ZrHfO4 (Cmmm): the mean nearest-neighbour distance as a function of the pressure

The aim is to find the pressure at which ZrHfO4 (Cmmm) has a mean nearest-neighbour distance of 2.0784 Å, to within 0.0020 Å. Each run uses SevenNet-0+D3(BJ) in SevenNet. Runs can be performed at 0, 4, 8 and 12 GPa and at no other settings.

The first run, at 0 GPa, gives 2.0926 Å.

The current result is too high, and pressure usually brings the atoms closer together. This points to 8 GPa as the next setting. The run there gives 2.0646 Å.

The last two runs, joined by a straight line, meet the target near 4.1 GPa. Of the available settings, 4 GPa is closest. It gives 2.0783 Å.

The target was 2.0784 Å. This result is within the tolerance, so no further run is needed.